Screening crystals that contain iron by mean nearest-neighbour distance

We searched 13 crystals that contain iron for a mean nearest-neighbour distance of 2.67 Å (tolerance 0.02 Å), calculating one candidate after another with PET-OMat-S in UPET. The mean atomic mass is already known for each candidate:

| candidate | structure | mean atomic mass (u) |
|---|---|---|
| FeCoPt2 | P4/mmm | 126.23 |
| Ti2FeNiO6 | R3 | 30.63 |
| MnFe2Pt | P-6m2 | 90.43 |
| Fe7NiN2 | P4/mmm | 47.76 |
| FeCo3 | Cmmm | 58.16 |
| FeMo | P4/nmm | 75.90 |
| MnFeCo2Ni2Pt2 | Pmmm | 92.02 |
| FeNi | C2/m | 57.27 |
| FeCo4 | C2/m | 58.32 |
| FeCo2Si | Heusler | 50.45 |
| Fe3Co | Pmma | 56.62 |
| Fe6Si3Ge2Sn | P3m1 | 56.94 |
| Fe2Ni2Pd3Pt | Amm2 | 92.93 |

Among earlier results for crystals that contain iron, those with a higher mean atomic mass mostly have a larger mean nearest-neighbour distance, which guides the choice here.

For Fe7NiN2, the first candidate, the mean nearest-neighbour distance is 2.05 Å. Too low. A higher mean atomic mass should help, so Fe2Ni2Pd3Pt (92.93 u) comes next, giving 2.61 Å. Below the target, hence a higher mean atomic mass: FeCoPt2, with 126.23 u, gives 2.68 Å. This is the crystal sought, so the search ends here.